Finding the biaxial strain in the (0001) plane at which HfSiC2 (P6_3mc) has the required minimum direct gap

This section looks for the biaxial strain in the (0001) plane at which the minimum direct gap of HfSiC2 (P6_3mc) is 1.29 eV, within 0.03 eV. All runs use PBEsol in the unnamed code. Calculations can be carried out only at the following settings: -1.6, -0.8, 0, +0.8 and +1.6 %.

At 0 %, the first run gives 1.00 eV. A second run at +1.6 % is needed, as the value is too low and one point does not show the direction. It gives 1.28 eV. This is within the tolerance of the target, and the search ends.